Here the goal is a maximum zone-centre phonon frequency without LO shift of 315 cm⁻¹, to within 20 cm⁻¹, and the candidates are 12 crystals that contain silicon. Using r2SCAN in the unnamed code, we calculate them one at a time. We can start from earlier results, which give the following values of mean nearest-neighbour distance for the candidates.

| candidate | structure | mean nearest-neighbour distance (Å) |
|---|---|---|
| V4SiC3 | P6_3/mmc | 2.1005 |
| SiGeO4 | Pmmm | 1.8106 |
| ZnIn2SiO6 | P4/mmm | 1.9408 |
| TiReSi | P-62m | 2.5037 |
| NbSi2 | I4/mmm | 2.6801 |
| FeSi | P2_13 | 2.2538 |
| TiPtSi | Pnma | 2.4694 |
| VSi2 | Fddd | 2.4538 |
| CdCu2SiS4 | Pmn2_1 | 2.2306 |
| Co2SiGe | P2_1 | 2.3183 |
| VCoSi | half-Heusler | 2.3300 |
| LuTiSi | P4/nmm | 2.7627 |

The choice is guided by a pattern seen earlier in crystals that contain silicon. Those whose mean nearest-neighbour distance is larger mostly have a lower maximum zone-centre phonon frequency without LO shift.

VCoSi goes first, and its maximum zone-centre phonon frequency without LO shift comes out at 373 cm⁻¹. That is too high, so the next pick has a larger mean nearest-neighbour distance: VSi2, at 2.4538 Å. It gives 484 cm⁻¹. VSi2 breaks the rule of thumb. Its result lies further from the target, which shows that the mean nearest-neighbour distance alone does not decide the outcome. To bring the value down, we move to NbSi2, whose mean nearest-neighbour distance of 2.6801 Å is larger. Its result is 333 cm⁻¹. So this is the crystal we set out to find, and it took three runs to get there.